Calculations with MACE-MPA-0 in MACE were used to find at which strain along [11-20] under uniaxial stress the mean nearest-neighbour distance of VMnN2 (R-3m) came to 1.9962 Å, within 0.0010 Å. No runs were possible at settings other than -3, -2, -1 and 0 %.

The search began at 0 %, which gave 2.0175 Å. At this point the result was too high. It is known that stretching a crystal usually moves its atoms apart, so the search moved to −1 %. This gave 2.0095 Å. From the last two runs, a linear estimate placed the target near −2.7 %. The closest setting that could be used was −3 %, where the value was 1.9956 Å. This met the target within the tolerance. In all, three runs were made.